Finding the biaxial strain in the (010) plane that gives In2Ni3Sb2 (Cm) a target mean nearest-neighbour distance

The aim is to find the biaxial strain in the (010) plane at which In2Ni3Sb2 (Cm) has a mean nearest-neighbour distance of 2.5797 Å (tolerance 0.0010 Å). Calculations were run with PET-OMat-S in UPET. The available settings are limited to -1.5, 0, +1.5 and +3 %.

The first run, at +3 %, gives 2.6013 Å. The value so far is too high. Since stretching a crystal usually moves its atoms apart, the next run used 0 %, which gave 2.5909 Å. The direction was correct but the step too short. A run at -1.5 % returns 2.5796 Å. That lies close enough to 2.5797 Å, and the search stops after three runs. Between the runs, an interpolated estimate for exactly 2.5797 Å is -1.49 %.